## Longitudinal speed of sound across a set of crystals of four elements

Among 9 crystals of four elements, a crystal with a longitudinal speed of sound within 0.02 km/s of 2.95 km/s is sought. Each candidate is calculated in turn with Stillinger-Weber, using LAMMPS 22 Jul 2025.

The following table lists the mean atomic mass of each candidate, which is already available.

| candidate | mean atomic mass (u) |
|---|---|
| Cd4Te2SeS (Cm) | 102 |
| Cd3TeSeS (Cm) | 96 |
| Cd2HgSeS2 (Imm2) | 95 |
| ZnHg7Te5Se3 (R3m) | 147 |
| Zn5HgTe4Se2 (P3m1) | 100 |
| Zn5Cd5Te8S2 (Cm) | 99 |
| Zn2Hg2SeS3 (Pmm2) | 88 |
| Cd6Te4SeS (P3) | 108 |
| Cd3HgTe3S (R3m) | 119 |

Among crystals of four elements, a higher mean atomic mass has mostly gone with a lower longitudinal speed of sound in earlier results, and the search uses this as a guide.

The search begins with Cd4Te2SeS. Its longitudinal speed of sound is 3.80 km/s. The result exceeds the target. The next candidate therefore has a higher mean atomic mass: ZnHg7Te5Se3 (147 u), which gives 2.95 km/s. This crystal meets the target of 2.95 km/s within the tolerance, and the search stops.